The task is to find the thickness of a film with (100) faces at which Ga3Ir (P4_2/mnm) has a work function of 4.315 eV, within 0.020 eV, using PBEsol calculations in the unnamed code. The search is confined to 6.5, 9.7, 13 and 16.2 Å, as these are the only settings at which runs can be made.

A first calculation is made at 16.2 Å. It returns 4.786 eV. With the first run at a limit of the range and its value too high, the remaining candidates all lie on one side. Trying 13 Å next gives 4.785 eV. The last step went the right way but not far enough, so the next run goes further, to 9.7 Å. It gives 4.756 eV. The direction was right but the distance was not, so 6.5 Å comes next, with a result of 4.312 eV. With that, the target of 4.315 eV is met within the tolerance after four runs.